# Finding the biaxial strain in the (001) plane that gives ZrHfGe2O8 (P422) a chosen in-plane stress

For ZrHfGe2O8 (P422), we look for the biaxial strain in the (001) plane at which the in-plane stress equals 4.494 GPa within 1.000 GPa. Each run uses PET-OMAD-S in UPET. The calculations cover only the settings -2.4, -1.2, +1.2 and +2.4 %.

We start the search at +2.4 %, which gives 9.523 GPa. The value so far is too high. Since more stretching needs more tensile stress, the next run moves to +1.2 %, which gives 4.931 GPa. This lies within the tolerance, and the search ends after two runs.